**Screening germanium-doped crystals for a chosen value of the maximum gap near the Fermi level**

To find which of 10 germanium-doped crystals reaches a maximum gap near the Fermi level of 1.95 eV within 0.10 eV, the candidates are calculated one by one with PBEsol in VASP 6.6.1.

Values of the distance to the site's neighbours, known from earlier calculations, are collected below for all candidates.

| candidate | crystal structure | defect | mean distance to neighbours (Å) |
|---|---|---|---|
| B2PN | R3m | Ge-doped, cell of 28 atoms | 1.96 |
| ScInN2 | R-3m | Ge-doped, cell of 28 atoms | 2.53 |
| ZnHgSiSe4 | I-4 | Ge-doped, cell of 35 atoms | 2.39 |
| ScGaBi2O6 | R3 | Ge-doped, cell of 40 atoms | 2.25 |
| ScSb3Te2Se4 | – | Ge-doped, sheet, cell of 20 atoms | 2.93 |
| AlAs | wurtzite | Ge-doped, cell of 36 atoms | 2.52 |
| SiN2 | Pa-3 | Ge-doped, cell of 24 atoms | 1.97 |
| AlGaIn2O6 | R3 | Ge-doped, cell of 40 atoms | 1.97 |
| KPTeH2O3 | Cm | Ge-doped, cell of 32 atoms | 1.80 |
| SiO2 | P4_12_12 | Ge-doped, cell of 24 atoms | 1.74 |

The choice of the next candidate draws on earlier results for germanium-doped crystals: there, a larger distance to the site's neighbours mostly accompanies a smaller maximum gap near the Fermi level.

1. Starting with Ge-doped ZnHgSiSe4, the calculation gives 0.93 eV.
2. To bring the value up, the next candidate is Ge-doped SiN2, whose distance to the site's neighbours is smaller at 1.97 Å. The result is 4.20 eV.
3. According to a linear estimate from the last two results, the target lies at a distance to the site's neighbours of about 2.26 Å. Among those left, Ge-doped ScGaBi2O6 is nearest (2.25 Å) and gives 1.94 eV.

The tolerance is satisfied, which identifies this crystal as the one the search was looking for.